## Searching crystals that contain ruthenium for a wanted net spin moment per atom

I looked for a crystal among 14 crystals that contain ruthenium whose net spin moment per atom is 0.640 μB, allowing 0.050 μB either way, using r2SCAN in the unnamed code on one candidate at a time. The crystal structures were relaxed beforehand with PBEsol, not with the method used here. Earlier calculations give the following density of states near the Fermi level for the candidates:

| candidate | structure | DOS within 0.2 eV of the Fermi level (states/eV per atom) |
|---|---|---|
| BaRuO3 | cubic perovskite | 0.255 |
| Sr2NbRuO6 | I4/m | 0.295 |
| CuRu3 | Cu3Au type | 0.887 |
| SrRu2PbO6 | I-42m | 0.272 |
| Sr2RuGeO6 | I4/m | 0.300 |
| Sr2FeRuO6 | P4/mmm | 0.217 |
| SrRuO3 | cubic perovskite | 0.226 |
| Cr3RuAs4 | P2/m | 0.442 |
| CoRu | CsCl type | 1.236 |
| SrRuS3 | Imma | 0.493 |
| Fe2Ni3Ru3 | Pmmm | 0.785 |
| Mn2CoRuGe2 | P-6m2 | 0.559 |
| GaRu6Sn | P-6m2 | 0.914 |
| Co3RuSi4 | R3 | 0.377 |

In earlier results for crystals that contain ruthenium, the density of states near the Fermi level and the net spin moment per atom mostly rise together, with a higher density of states near the Fermi level usually meaning a larger net spin moment per atom. This guides my choice. I start with Mn2CoRuGe2, which gives 1.277 μB. To bring the value down I go to a lower density of states near the Fermi level: Sr2FeRuO6 at 0.217 states/eV per atom gives 0.651 μB. I stopped here, since this crystal fits the target of 0.640 μB.